For Ca2Si (Pnma), the strain along [010] under uniaxial stress is varied until the band gap comes within 0.02 eV of 0.80 eV. All runs use HSE06@PBE in GPAW. PBEsol was used for the preceding structure relaxation. Calculations can be run at -3, -2, -1 and 0 % and at no other settings.

The first calculation is done at 0 %. It gives 0.68 eV.
An extreme setting was tried first. The value it gave was too low. Only one direction is left open. With −2 %, the value is 0.83 eV.
One result at −2 % and one at 0 % lie on either side of the target. The next run is at −1 %, in between. It gives 0.75 eV.
The target of 0.80 eV is bracketed by −2 % and −1 %. These are adjacent settings. Neither result lies within the tolerance. −2 % gives the closest value, 0.83 eV. On a straight line between the two, the target is reached at about −1.6 %.